At what pressure does the lattice parameter c of NaMnF4 (Cmmm) come to 3.12 Å, within 0.01 Å? This is answered by calculations with PET-OMat-S, carried out in UPET 0.3.1. The settings covered by the runs are 0, 5, 10, 15 and 20 GPa. No other settings can be checked with this data.

The first setting tried is 15 GPa, and the result is 3.14 Å. At this point the value is too high. The search continues on the side given by the fact that pressure usually shortens the lattice parameters, which leads to 20 GPa and a result of 3.12 Å. This is within the tolerance, and the search ends after two runs.